At what thickness of a hydrogen-capped film with (11-20) faces does Ge (P6_3/mmc) reach a band gap of 1.665 eV, to within 0.080 eV? To find out, we run PBE calculations in SIESTA 5.4.2 at several settings. The structures used here were relaxed beforehand with PBEsol. The set of settings that can be run is fixed to 4, 6, 8 and 10 Å.

Running at 4 Å first, we obtain 2.938 eV.

With the first run at the end of the range already too high, every remaining candidate lies on one side. The workflow picks 8 Å and obtains 1.621 eV.

The result falls within the tolerance, which completes the search.